Finding a target maximum atomic spin moment among crystals of space group C2/m that contain palladium

Which of 11 crystals of space group C2/m that contain palladium has a maximum atomic spin moment of 0.682 μB, within 0.090 μB? To find out, the maximum atomic spin moment is calculated for one candidate at a time with PBEsol in Quantum ESPRESSO.

The table below lists, for each candidate, the density of states near the Fermi level obtained in earlier calculations.

| candidate | DOS within 0.2 eV of the Fermi level (states/eV per atom) |
|---|---|
| FePd3 | 0.931 |
| CoPd | 1.124 |
| Fe2CoNi3Pd2 | 0.740 |
| Ni3Pd2 | 1.571 |
| Ni5Pd2 | 1.615 |
| Co6Pd | 1.023 |
| NiPd | 1.549 |
| Ni4Pd | 1.646 |
| Co2PdPt | 1.044 |
| Fe3Ni2Pd | 0.821 |
| Fe2PdPt | 0.809 |

Since earlier results for crystals of space group C2/m that contain palladium show that a higher density of states near the Fermi level mostly goes with a smaller maximum atomic spin moment, the density of states near the Fermi level of each candidate serves as a guide in choosing which one to try. For the first candidate, Ni5Pd2, the maximum atomic spin moment is found to be 0.778 μB. That result is too high, so a crystal with a higher density of states near the Fermi level comes next: Ni4Pd, whose density of states near the Fermi level is 1.646 states/eV per atom. It gives 0.731 μB. This is within the tolerance around the target of 0.682 μB, so the crystal sought has been found.